**Finding the share of N replaced by Si that gives ScAl3N4 (Pm) the wanted lattice parameter a**

The question was which share of N replaced by Si brings the lattice parameter a of ScAl3N4 (Pm) to 5.45 Å, give or take 0.04 Å. I answered it with PBEsol runs in Quantum ESPRESSO 7.5. We can only run it at 0, 6.25, 12.5 and 25 %.

At 6.25 %, the result was 5.22 Å.

That is too low. One run doesn't tell which way to go, so I ran a second one at 12.5 %. It gave 5.43 Å.

This lies within the tolerance of the target. The search took two runs.